Which of 9 crystals that contain aluminium has an effective hole mass of 1.3 mₑ, within 0.1 mₑ? The effective hole mass is calculated for one candidate at a time, with r2SCAN in VASP.

Earlier calculations provide the minimum direct gap of all candidates. They are collected in the table below.

\begin{tabular}{lr}
\hline
candidate & minimum direct gap (eV) \\
\hline
Sc3Al2BN6 (P3m1) & 3.1 \\
AlGaIn2Sb4 (P-4m2) & 0.4 \\
HfAl2PbO6 (R32) & 3.6 \\
AlGa3TlP5 (R3m) & 1.0 \\
Zr2Al2O7 (C2/m) & 4.1 \\
YAl4N5 (I4/m) & 3.3 \\
Al2GaN3 (I4/mmm) & 4.2 \\
Al2Ga2InAs5 (Cm) & 1.3 \\
Zn6Al3GaO12 (Cm) & 2.1 \\
\hline
\end{tabular}

For crystals that contain aluminium, earlier results link a larger minimum direct gap with a larger effective hole mass in most cases. The choice of the next candidate followed this rule. The search begins with Zr2Al2O7, which gives 1.7 mₑ. The result is too high. The next crystal, YAl4N5, has a smaller minimum direct gap of 3.3 eV. It yields 0.5 mₑ. From the last two results, a linear estimate gives a minimum direct gap of about 3.8 eV. The next candidate is HfAl2PbO6, with 3.6 eV. It gives 1.3 mₑ. This is the crystal that was looked for. No further crystals were checked.